Looking through crystals of space group Pmm2 for the right density of states near the Fermi level

The question was which of these 11 crystals of space group Pmm2 reaches a density of states near the Fermi level of 0.49 states/eV per atom, give or take 0.02 states/eV per atom. I worked through them one by one with LDA in SIESTA.

I already had the mean atomic mass for all of them:

| candidate | mean atomic mass (u) |
|---|---|
| MgSiI2O2 | 56.36 |
| IrRu3 | 123.86 |
| ZrNbSiGe | 71.21 |
| HfTiCuP3 | 63.80 |
| NbMoC2 | 53.22 |
| MnFePdPt | 103.07 |
| CoNiSiGe | 54.59 |
| Rh5Re3 | 134.15 |
| NiW | 121.27 |
| Zr2HfTiN4 | 58.10 |
| Zr2TiWSi4 | 65.81 |

From what we already know about crystals of space group Pmm2, a higher density of states near the Fermi level usually comes with a higher mean atomic mass. That guided the next pick.

1. The first crystal I calculated was HfTiCuP3, which gave 0.42 states/eV per atom.
2. As the last result was too low, the search moved to a higher mean atomic mass and took ZrNbSiGe (71.21 u), giving 0.48 states/eV per atom.

That makes this the crystal I was after, matching 0.49 states/eV per atom closely enough.